# Picking one of the crystals that contain chlorine by its band gap

Which of 11 crystals that contain chlorine has a band gap of 5.2 eV, within 0.2 eV? We calculate the band gap with PBEsol in PySCF 2.15.1, one candidate at a time. The geometry of each crystal was relaxed earlier, using PBE. The table below gives the known mean atomic mass of each candidate.

| candidate | structure | mean atomic mass (u) |
|---|---|---|
| Cs2PtCl6 | Fm-3m | 74.8 |
| Cs2Sn2Br3Cl3 | P4mm | 84.9 |
| Cs2LiLaCl6 | Fm-3m | 62.4 |
| Rb2SnCl6 | Fm-3m | 55.8 |
| ZnHgBiCl | P3m1 | 127.6 |
| La2Te2BrCl | Pmc2_1 | 108.1 |
| LaTeCl | Pnma | 100.7 |
| Cs2ZrCl6 | Fm-3m | 63.3 |
| YClO | P4/nmm | 46.8 |
| Cs2Cd2Br3Cl3 | P-6m2 | 83.7 |
| Rb2ZrCl6 | Fm-3m | 52.8 |

To choose, we use what earlier results show for crystals that contain chlorine. Those with a higher mean atomic mass mostly have a smaller band gap.

Our first calculation is for Cs2Cd2Br3Cl3. It gives 3.0 eV. Too low. The next candidate should have a lower mean atomic mass. We choose Rb2ZrCl6, whose mean atomic mass is 52.8 u, and get 3.5 eV. The result is too low. We move to a lower mean atomic mass and take YClO (46.8 u). It gives 5.1 eV. This is the crystal we were looking for.